Among 10 crystals of two elements, I searched for one whose maximum zone-centre phonon frequency without LO shift is 627.7 cm⁻¹ to within 20.0 cm⁻¹. Each candidate was calculated separately with PET-MAD-S 1.6 in UPET. The table below gives the mean nearest-neighbour distance of each candidate, taken from earlier calculations.

```
candidate  structure  mean nearest-neighbour distance (Å)
PtBi2           Pa-3                                 2.80
Ge3Sn2            Cm                                 2.54
Li3In         I4/mmm                                 2.95
Na3P        P6_3/mmc                                 2.87
Pt9Mo          P-6m2                                 2.75
CdPd2       P6_3/mmc                                 2.76
AlN         wurtzite                                 1.89
Si5C7             Pm                                 1.73
HfN        NiAs type                                 2.29
TaGa3         I4/mmm                                 2.67
```

Among crystals of two elements, earlier results indicate that a larger mean nearest-neighbour distance usually comes with a lower maximum zone-centre phonon frequency without LO shift. This tells me which candidate to try.

I began with Si5C7, whose maximum zone-centre phonon frequency without LO shift I calculated as 1076.7 cm⁻¹. Since the value exceeds the target, I took HfN, whose mean nearest-neighbour distance is larger at 2.29 Å. The result was 631.4 cm⁻¹. This is the crystal the search was meant to find, and no further candidates need checking.